The minimum direct gap of KMgF3 (cubic perovskite) should come to 8.4 eV, within 0.1 eV. The pressure that achieves this is sought with PBEsol+D3(BJ) in GPAW 26.7.0. At 0, 3, 6 and 9 GPa a run is possible, and at no other setting.

Run one: 3 GPa, giving 7.9 eV. The value falls short of the target. To find the direction, a second run is made at 0 GPa. Result: 7.6 eV. Drawing a straight line through the last two results puts the target at about 8.0 GPa. The run at 9 GPa, the nearest setting, gives 8.4 eV. With 8.4 eV, the run at 9 GPa meets the target. This took three runs in all.

All runs described above are listed below in the order they were made.

<table>
<tr><th>pressure (GPa)</th><th>minimum direct gap (eV)</th></tr>
<tr><td>3</td><td>7.9</td></tr>
<tr><td>0</td><td>7.6</td></tr>
<tr><td>9</td><td>8.4</td></tr>
</table>